Target: density of SrBi2O6 (P-31m) equal to 6.828 g/cm³ ± 0.020 g/cm³, varying the biaxial strain in the (10-10) plane. Method: PBEsol, run in the unnamed code. The set of permitted settings is restricted to 0, +1.5, +3 and +4.5 %.

The first run, at 0 %, gives 6.957 g/cm³.

The setting +1.5 % is chosen next, since the value so far is too high and stretching a crystal usually lowers its density. The calculation at +1.5 % gives 6.833 g/cm³. With this result the target of 6.828 g/cm³ is reached within the tolerance, and the search stops.